Aim: the pressure that brings the mean nearest-neighbour distance of Si2N2O (Cmc2_1) to 1.667 Å, within 0.001 Å. Method: PET-OMat-S in UPET. The protocol allows runs at 0, 1.5, 3 and 6 GPa and at no other settings.

Run 1 is at 0 GPa. It gives 1.677 Å. The result so far is too high. Since pressure usually brings the atoms closer together, I move to 1.5 GPa, which gives 1.674 Å. A straight line through the last two runs reaches the target at about 5.0 GPa. The nearest available setting is 6 GPa, which gives 1.667 Å. That meets the target of 1.667 Å within the tolerance, and the search ends after three runs.